**Finding the biaxial strain in the (001) plane that gives CaSe (rock salt) a target lattice thermal conductivity at 300 K**

Target: a lattice thermal conductivity at 300 K of 9.63 W/(m K) for CaSe (rock salt), within 0.20 W/(m K). The biaxial strain in the (001) plane is varied in PET-OMat-S runs with UPET. Settings are limited to -1, 0, +1 and +2 %.

The first run, at 0 %, gives 13.05 W/(m K). The result is too high. To find the direction, a second run is made at +2 %, which gives 9.50 W/(m K). That is close enough to the target of 9.63 W/(m K), and the search stops after two runs.